**Data for crystals that contain tellurium: locating a given volume per atom**

Among 13 crystals that contain tellurium, one with a volume per atom of 28.06 Å³ is wanted, to within 0.40 Å³. The volume per atom is obtained for each candidate in turn with SevenNet-l3i5+D3(BJ), using SevenNet 0.13.0.

Each candidate is listed below together with its mean atomic mass, which is already known.

| candidate | structure | mean atomic mass (u) |
|---|---|---|
| Mo4Te3SeS4 | Cm | 81.2 |
| Bi4Te2SeS3 | Pm | 126.6 |
| W3MoTe2Se6 | Pm | 114.7 |
| Bi5SbTe9 | Cm | 154.3 |
| Zn2HgTe3 | P1 | 119.0 |
| In6TeSe2S3 | Cm | 89.2 |
| KPTeH2O3 | Cm | 31.0 |
| WTeSe | P-6m2 | 130.1 |
| GaAuTeSe | I2_12_12_1 | 118.3 |
| MoTeS | P6_3mc | 85.2 |
| AlSbTeSe2 | R3m | 86.9 |
| Bi2TeS2 | R-3m | 121.9 |
| MgCd3Te2Se2 | P3m1 | 96.8 |

Among crystals that contain tellurium, a higher mean atomic mass has mostly gone with a larger volume per atom in earlier results, and the choice of candidates is guided by this. The first candidate is GaAuTeSe, with a volume per atom of 27.50 Å³. The value is too low. A crystal with a higher mean atomic mass is taken next, Bi2TeS2 (121.9 u), and gives 28.21 Å³. Being within the tolerance, this crystal satisfies the search, and no further candidates are examined.